At what biaxial strain in the (100) plane does Cs2Pb2Br3Cl3 (Cm) attain an effective hole mass of 0.212 mₑ, to within 0.004 mₑ? Calculations with LDA in VASP are used to answer this. Within this study, a crystal can be evaluated at -1.6, -0.8, 0, +0.8 and +1.6 % only.

The search begins at +1.6 %, where the result is 0.244 mₑ. The first run lay at the limit of the available settings, and its value is too high. Of the settings left, +0.8 % is taken next. The result is 0.214 mₑ. This is within the tolerance around the target, and no further runs are needed. The search required two runs in total.